Which biaxial strain in the (0001) plane gives SnPb2I6 (P3m1) a band gap of 1.957 eV, to within 0.010 eV? Calculations with MS2 in VASP 6.6.1 are used to find out. All structures had been relaxed with rev-vdW-DF2 before these calculations were made. Consider only 0, +1.5, +3 and +4.5 %, since runs at any other setting are not possible here.

The run at +3 % returns 2.071 eV. The result exceeds the target. With only one run the direction is unknown, so we calculate at +4.5 % as well and obtain 1.962 eV. The tolerance is satisfied, and the search is complete.